Target density for Al2GaSb2As (P3m1): a search over biaxial strain in the (11-20) plane

This workflow looks for the biaxial strain in the (11-20) plane that brings the density of Al2GaSb2As (P3m1) to 4.45 g/cm³, allowing a deviation of 0.01 g/cm³, and answers the question with PBE calculations in VASP. Calculations are limited to a fixed set of settings, namely -2, -1, 0, +1 and +2 %.

At 0 %, the starting point, the result is 4.39 g/cm³.

It is known that stretching a crystal usually lowers its density. With the value so far too low, the workflow continues on the side this indicates and calculates −2 %, which yields 4.52 g/cm³.

From the last two points, a linear estimate places the target at roughly −0.9 %. The run at −1 %, the closest setting on offer, returns 4.45 g/cm³.

The result is within the tolerance, so the workflow accepts it and stops the search.